**The share of Tl replaced by Ga at which LaMgTl (P-62m) reaches a chosen mean nearest-neighbour distance**

Using PBE in Quantum ESPRESSO 7.5, we calculate the mean nearest-neighbour distance of LaMgTl (P-62m) at several values of the share of Tl replaced by Ga until it reaches 3.1491 Å, within 0.0060 Å. Here the available settings are 0, 33.3, 66.7 and 100 %, and results exist for no others.

The first run, at 66.7 %, gives 3.0630 Å. The value is below the target, but one run alone does not show the direction, so we try 100 % next and obtain 3.0308 Å. This moved away from the target, so we turn round and try 33.3 %, on the other side, obtaining 3.0813 Å. This moved towards the target but fell short, so we go further, to 0 %, and obtain 3.1522 Å. This is within the tolerance, so the search ends here after four runs.

For reference, all of these runs are collected in the following table in the order they were made.

```
share replaced (%)  mean nearest-neighbour distance (Å)
66.7                                             3.0630
100                                              3.0308
33.3                                             3.0813
0                                                3.1522
```